## Which share of Se replaced by S gives BiSb3Te3Se3 (Cm) the lattice parameter a we want

I ran MACE-MPA-0+D3(BJ) in MACE to find the share of Se replaced by S at which BiSb3Te3Se3 (Cm) reaches a lattice parameter a of 7.1651 Å. The tolerance was 0.0050 Å. At the moment the only settings I can compute are 0, 16.7, 66.7, 83.3 and 100 %.

Starting at 66.7 %, I got 7.1787 Å. That lies above the target. A second run at 83.3 % was needed to find the direction. It gives 7.1663 Å. That is within the tolerance, so the search stops here.